### Biaxial strain in the (010) plane needed for a given minimum direct gap in ZnAl6SiN8 (Pm)

At which biaxial strain in the (010) plane does the minimum direct gap of ZnAl6SiN8 (Pm) reach 3.48 eV, within 0.02 eV? Calculations with PBEsol+D3(BJ) in GPAW answer this. These calculations start from structures already relaxed with PBE. The settings available for runs are -1.5, -0.75, 0, +0.75 and +1.5 %, and no others.

We start at 0 %. The result is 3.75 eV. The value is above the target. The direction is not yet known, so a second run follows at −1.5 %. It gives 3.85 eV.

The last step went the wrong way. The next run is at +0.75 %, on the other side. It gives 3.62 eV. A linear estimate from the last two runs points to about +2.12 %. We run at +1.5 %, the closest setting available. The result is 3.48 eV. The result lies within the tolerance. No further runs are needed.